## Finding the biaxial strain in the (001) plane that gives SiSn (Pmma) a chosen mean nearest-neighbour distance

The goal is to find the biaxial strain in the (001) plane that gives SiSn (Pmma) a mean nearest-neighbour distance of 2.533 Å, within 0.002 Å. Calculations with PBE in the unnamed plane-wave code are used for this. We were limited to runs at -1.5, -0.75, 0, +0.75 and +1.5 %.

At 0 %, the first run gives 2.542 Å. So far the result is too high. Since stretching a crystal usually moves its atoms apart, the next setting should be -0.75 %. The run with -0.75 % gives 2.533 Å. This result is within the tolerance of the target. The search ends here.